The mean nearest-neighbour distance of Ga3SbAs2 (Imm2) should come to 2.5167 Å, within 0.0004 Å. Calculations in GPAW 26.7.0 with PBE show at which share of Ga replaced by Al this happens. Runs are possible only at 0, 33.3, 50, 83.3 and 100 %.

Starting at 50 %, the calculation returns 2.5178 Å.

This exceeds the target, but one result cannot say which way to move. A second run at 100 % gives 2.5155 Å.

The last two runs, joined by a straight line, point to about 74 %. The next run, at 83.3 %, the nearest available setting, gives 2.5165 Å.

The value falls within the tolerance. No further run is needed.